The lattice parameter c of TiO2 (P4_2/mnm) is to reach 2.914 Å, within 0.010 Å, by a suitable choice of share of Ti replaced by Si. Calculations with PBE in CP2K find it. The available settings are limited to 0, 25, 50, 75 and 100 %.

Start at 100 %: the result is 2.699 Å. An end setting was used first and its value is too low. Only one side is left to search, and 50 % comes next, with 2.882 Å.

Not far enough yet. The next run, further along at 0 %, gives 2.969 Å. A straight line through the last two runs reaches the target at about 32 %. The nearest available setting is 25 %, which gives 2.918 Å. Within tolerance at 25 %, with 2.918 Å. Total: four runs.